This search asks which biaxial strain in the (110) plane gives HfO2 (P4_2/nmc) a density of 11.143 g/cm³, to within 0.030 g/cm³. Each step is a PBEsol calculation in VASP. We can compute the crystal only at -2, -1, 0, +1 and +2 %.

At +2 %, the calculation returns 10.463 g/cm³. So far the result is too low, and physics points the way: stretching a crystal usually lowers its density. The search therefore tries 0 % and obtains 10.797 g/cm³. Fitting a straight line to the last two runs, we expect the target at about −2.1 %. The run at −2 %, the nearest setting, returns 11.153 g/cm³. That is within the tolerance, so the search stops here.